Tuning the volume per atom of W2MoO9 (Cmmm) by biaxial strain in the (010) plane

Using VASP with PBEsol, I looked for the biaxial strain in the (010) plane at which the volume per atom of W2MoO9 (Cmmm) came to 13.905 Å³, allowing a deviation of 0.060 Å³. The set of settings open to calculation was -4.5, -3, -1.5 and 0 %, and nothing else.

The starting point was -1.5 %, and the run there gave 14.643 Å³. The result so far was too high, and stretching a crystal usually gives it more volume. That pointed to -4.5 % as the next setting, which gave 13.907 Å³. With that run inside the tolerance, the search was complete after two runs.